### Setting the volume per atom of Si2SnO6 (C222) by way of the strain along [010] under uniaxial stress

The target for Si2SnO6 (C222) is a volume per atom of 15.654 Å³, within 0.008 Å³. The setting to find is the strain along [010] under uniaxial stress, and LDA calculations in Quantum ESPRESSO are used for it. The choice is limited to -1, 0, +1 and +2 %. Settings in between can't be run.

We start at 0 % and get 15.713 Å³. We are too high at the moment. Since stretching a crystal usually gives it more volume, −1 % is the sensible next step. It comes out at 15.658 Å³. Good enough. The search is finished.